Question: which biaxial strain in the (0001) plane gives HfSnSe3S (P3m1) a density of 6.183 g/cm³, to within 0.030 g/cm³? Runs with VASP 6.6.1 at the PBE+D3(BJ) level settle it. We can run at -3, -1.5, 0, +1.5 and +3 % and at no other setting.

First result: 6.426 g/cm³, at 0 %. The value so far is too high. Since stretching a crystal usually lowers its density, the next setting is +1.5 %, which gives 6.295 g/cm³. From a straight line through the last two runs, the estimate is +2.8 %. The run at +3 %, nearest to it, gives 6.173 g/cm³. The result is within tolerance, which ends the search after three runs.